# A target band gap among crystals that contain arsenic

The task is to find, among 9 crystals that contain arsenic, one whose band gap is 0.6 eV, within 0.1 eV. Candidates are calculated one after another with HSE06 in the unnamed code. The crystal structures had been relaxed with r2SCAN before these calculations.

The table below gives the known mean atomic mass of every candidate.

```
candidate          mean atomic mass (u)
Al3SbAsP (P3m1)                      51
In6SbAs2P3 (P31m)                    88
Ga2InAs2P (P3m1)                     73
GaAlAs2 (I-42d)                      62
Al7Sb2As2P3 (R3m)                    48
MoAs2 (C2/m)                         82
ZrPd7As2 (I4/mmm)                    99
Ga3InSbAs3 (Cm)                      84
Zn2Si2As3P (C2)                      55
```

Earlier results for crystals that contain arsenic point to a trend. A higher mean atomic mass mostly comes with a smaller band gap, so we pick candidates accordingly.

For Ga2InAs2P, the first crystal calculated, the band gap is 0.8 eV. The value is above the target. A higher mean atomic mass is therefore sought, and Ga3InSbAs3 (84 u) is calculated next, giving 0.7 eV. The value is within the tolerance, so the search ends with this crystal after two runs.